Calculations with PBEsol in the unnamed plane-wave code were used to find the biaxial strain in the (001) plane that brought the volume per atom of Hg2TeS (P-4m2) to 29.81 Å³, within 0.02 Å³. Only the settings -1, -0.5, 0, +0.5 and +1 % were available for runs.

A first calculation at 0 % gave 29.74 Å³. So far the result was too low. It is known that stretching a crystal usually gives it more volume. On that basis +0.5 % was chosen next. It gave 29.82 Å³. This result was close enough to the target of 29.81 Å³, within the tolerance, and the search was finished. Interpolated between runs: exactly 29.81 Å³ at about +0.437 %.